The pressure at which the Fermi velocity of NbMoCN (R3m) equals 5.285 ×10⁵ m/s within 0.007 ×10⁵ m/s is sought. Calculations are carried out with PBE in SIESTA 5.4.2. Runs are restricted to the settings 0, 3, 6, 9 and 12 GPa.

At 9 GPa, a value of 5.310 ×10⁵ m/s is obtained in the first run. This value is above the target. Since the direction of the required change cannot be inferred from a single run, a second run is made at 6 GPa, which gives 5.281 ×10⁵ m/s.

With this result inside the tolerance, the search is complete after two runs. The setting at which exactly 5.285 ×10⁵ m/s would be reached is estimated at about 6.41 GPa by interpolating between the runs.